Using PBEsol calculations in the unnamed plane-wave code, one crystal at a time, we look among 13 crystals of space group Fm-3m for an elastic constant C44 of 54 GPa, within 5 GPa. We start from what earlier calculations have already established, namely the volume per atom of each candidate, given in the table that follows.

```
candidate   volume per atom (Å³)
K2SeBr6                   30.823
Sc6Ga2O                   18.022
Mg2Sc6C                   21.258
Ca2LiReO6                 11.125
Ba2TaRuO6                 13.022
Sr2TiGeO6                 11.360
Ba2AlOsSe6                24.502
Cs2ScInBr6                36.971
SrGeF6                    18.541
Li3Y                      22.721
Ca6AuSiN2                 21.552
AlPd7                     14.402
Ni7Pd                     10.991
```

For crystals of space group Fm-3m, earlier results indicate that volume per atom and elastic constant C44 mostly run against each other. A larger volume per atom tends to mean a smaller value of elastic constant C44, and we let this steer the search.

We start with Ca6AuSiN2, for which the calculation gives 40 GPa.

This is too low, so we turn to a crystal with a smaller volume per atom: SrGeF6, whose volume per atom is 18.541 Å³. It gives 7 GPa.

The step to SrGeF6 went against the rule of thumb and away from the target. The volume per atom alone does not settle the matter, so we go on. We are below the target and therefore move to a smaller volume per atom. For Ca2LiReO6, at 11.125 Å³, we find 65 GPa.

From a linear estimate through the last two results, the target should lie at a volume per atom near 12.531 Å³. Of the candidates still open, Ba2TaRuO6 at 13.022 Å³ is nearest. It gives 81 GPa.

Contrary to our rule of thumb, Ba2TaRuO6 takes us further from the target. Clearly the volume per atom does not decide everything, and the search goes on. We are above the target and therefore move to a larger volume per atom. For Sc6Ga2O, at 18.022 Å³, we find 57 GPa.

With this result the search ends, since the crystal matches the target of 54 GPa.